Which strain along [0001] under uniaxial stress brings the volume per atom of RbKIBr (R3m) to 38.444 Å³? We accept anything within 0.008 Å³. To find out, we run LDA in VASP. There are runs at -1, -0.5, 0, +0.5 and +1 %. Those are the only settings we can use.

Start with 0 %. The value comes out at 38.401 Å³. Right now we are too low. From physics, stretching a crystal usually gives it more volume. So the next run should use +0.5 %. That run gives 38.440 Å³. That result falls inside the tolerance. The search ends here, with two runs in total.